### Minimum direct gap of Zr3HfO8 (Pmm2) as a function of biaxial strain in the (010) plane

At what biaxial strain in the (010) plane is the minimum direct gap of Zr3HfO8 (Pmm2) equal to 6.155 eV, within 0.004 eV? HSE06@PBE calculations in GPAW give the answer. The structures used here are PBE relaxations. The available settings are 0, +1, +2 and +3 %, and no others can be run.

The first run, at 0 %, gives 6.240 eV. Starting at the extreme setting left a value that is too high. Every remaining setting lies on one side. The next run uses +2 % and gives 6.179 eV. The last two results, joined by a straight line, hit the target at about +2.8 %. A run at +3 %, the nearest setting, gives 6.153 eV. This meets the target of 6.155 eV within the tolerance, and the search ends after three runs.